Which of 14 crystals that contain zinc has a formation energy of -0.6399 eV/atom, within 0.0800 eV/atom? To find out, we calculate the formation energy with PBE in the unnamed plane-wave code, one candidate at a time. The mean nearest-neighbour distance of every candidate is known from previous calculations. Here they are:

```
candidate             mean nearest-neighbour distance (Å)
ZnHgO2 (P3m1)                                       2.042
ZnSnO2 (P-6m2)                                      2.232
ScZn2SbO6 (Fm-3m)                                   2.135
Mg3Zn3N4 (P2/m)                                     1.979
Zn3Cd2O5 (Imm2)                                     2.042
NaTa3Zn2O10 (P4/mmm)                                2.055
ZnCd2S3 (Imm2)                                      2.429
K4ZnAsP (R3m)                                       2.888
ZnCd3Se3S (R3m)                                     2.507
ZnIn2Ag (Heusler)                                   3.057
ZnO (zinc blende)                                   2.000
MgZn4CdO6 (Cm)                                      2.008
ZnFeSn8 (C222)                                      2.724
ZnCdCu2F8 (Cccm)                                    1.980
```

Among crystals that contain zinc, a larger mean nearest-neighbour distance has mostly gone together with a higher formation energy in earlier results. That helps decide which candidate to try. First up is ZnSnO2, and its formation energy is -0.8759 eV/atom. That is too low, so the next pick has a larger mean nearest-neighbour distance: ZnCd2S3, at 2.429 Å. It gives -0.7033 eV/atom. This crystal fits the target of -0.6399 eV/atom, and the search ends here.